For YPt3 (Cu3Au type), the biaxial strain in the (001) plane is sought that gives a density of 16.03 g/cm³, with a tolerance of 0.02 g/cm³. All runs use PBE in CP2K. The available settings are limited to -1, 0, +1 and +2 %, and each run uses one of these.

An initial run at +1 % returns 15.87 g/cm³. At this stage the result is too low, and stretching a crystal usually lowers its density. Setting -1 % is therefore run next. It gives 16.17 g/cm³. The last two runs, joined by a straight line, place the target at about -0.1 %. At 0 %, the nearest setting available, the result is 16.02 g/cm³. This is within the tolerance, and the search ends.